We calculate the maximum atomic spin moment of 12 crystals of space group P-4m2 one by one with PBEsol in VASP 6.6.1 until one reaches 1.7 μB within 0.1 μB.

For each candidate, the volume per atom is already known from earlier calculations:

\begin{tabular}{lr}
\hline
candidate & volume per atom (Å³) \\
\hline
NbVO4 & 9.807 \\
Mn2NiCuBiSb & 17.935 \\
Ca2HfMnBi4 & 26.889 \\
Fe4Co2SiGe & 10.876 \\
Fe3Co2Ni7 & 10.578 \\
TiCo8W3 & 11.630 \\
Sc2MnFeSi2 & 15.204 \\
Fe3Co3Pb2C2 & 11.338 \\
Fe3Co2Pd7 & 13.280 \\
Fe3Co2Pt7 & 13.570 \\
TiAl3Co3W & 12.887 \\
Zr2HfVO8 & 10.525 \\
\hline
\end{tabular}

The choice follows a trend from earlier results for crystals of space group P-4m2: where the volume per atom is larger, the maximum atomic spin moment is mostly larger. Our first calculation, for Mn2NiCuBiSb, yields a maximum atomic spin moment of 3.9 μB. The last value lies above the target, so the next candidate needs a smaller volume per atom. We choose NbVO4 (9.807 Å³), which gives 1.7 μB. This crystal is the one the search looks for, so it ends here.